Problem: 10 crystals of space group R-3c are candidates for an elastic constant C13 of 45.80 GPa, within 2.00 GPa. We calculate them one by one with PET-OMat-S in UPET. From earlier calculations, the candidates have the following values of formation energy.

```
candidate  formation energy (eV/atom)
Al2S3                         -1.0200
Al5Ru                         -0.2774
Cu2Br3                        -0.3760
Pd2RuBi3                      -0.0575
CrAl5                         -0.0953
Al5Co                         -0.0972
Al5Cu                          0.0090
In2S3                         -0.5267
Co3C                           0.1160
Ga2S3                         -0.4759
```

Guide: in earlier results for crystals of space group R-3c, the elastic constant C13 is mostly higher where the formation energy is higher. First, Al5Ru. Its elastic constant C13 comes out as 78.73 GPa. The result is above the target, so we move to a lower formation energy and take In2S3, at -0.5267 eV/atom. Result: 45.64 GPa. Its value matches 45.80 GPa within the tolerance, so this is the crystal looked for.